In this part I wanted to find out which of 8 crystals with the cubic perovskite structure has a maximum zone-centre phonon frequency without LO shift of 625 cm⁻¹, within 7 cm⁻¹. I calculated the maximum zone-centre phonon frequency without LO shift for one candidate at a time with LDA in SIESTA 5.4.2.

The following table shows the bulk modulus of the candidates, as known from earlier calculations.

| candidate | bulk modulus (GPa) |
|---|---|
| TiBiO3 | 208.3 |
| ZnTlF3 | 98.8 |
| BaNbO3 | 203.0 |
| NaTaO3 | 223.1 |
| TaAgO3 | 247.8 |
| BaSiO3 | 207.8 |
| RbAgF3 | 83.0 |
| SrGeS3 | 70.8 |

Earlier results for crystals with the cubic perovskite structure show that those with a higher bulk modulus mostly have a higher maximum zone-centre phonon frequency without LO shift. I used this to guide my choice. I started with RbAgF3, which gave 492 cm⁻¹. The value was too low. I therefore picked BaNbO3, with a higher bulk modulus of 203.0 GPa, and got 578 cm⁻¹. This was too low, so I chose a crystal with a higher bulk modulus next: NaTaO3, whose bulk modulus is 223.1 GPa. It gave 622 cm⁻¹. I took this crystal as the answer, having made three runs.